**Finding a wanted effective electron mass among crystals that contain boron**

Find one of 8 crystals that contain boron whose effective electron mass is 1.65 mₑ, within 0.06 mₑ. You compute the candidates one after another using LDA in SIESTA. Before these calculations, another method, r2SCAN, relaxed the structures.

Earlier calculations give the minimum direct gap for every candidate. We collect these values in the following table.

\begin{tabular}{lrr}
\hline
candidate & structure & minimum direct gap (eV) \\
\hline
AlIn2BN4 & Pm & 1.1 \\
B2O3 & P3\_121 & 6.4 \\
Sc2Al3BN6 & Cm & 3.0 \\
Al2PbB2O7 & R32 & 4.4 \\
BaAl2B2O7 & R32 & 4.7 \\
Y2In3BN6 & Cm & 0.9 \\
Al2B3P2N3 & Cm & 1.5 \\
Sc2AlBN4 & Pm & 2.0 \\
\hline
\end{tabular}

The choice follows a trend from earlier results for crystals that contain boron. Where the minimum direct gap is larger, the effective electron mass is mostly larger as well.

Sc2Al3BN6 comes first, with an effective electron mass of 1.33 mₑ. The result lies below the target. You move to a larger minimum direct gap and pick Al2PbB2O7 (4.4 eV), which yields 1.62 mₑ. The value is close enough to 1.65 mₑ, so this crystal is the answer.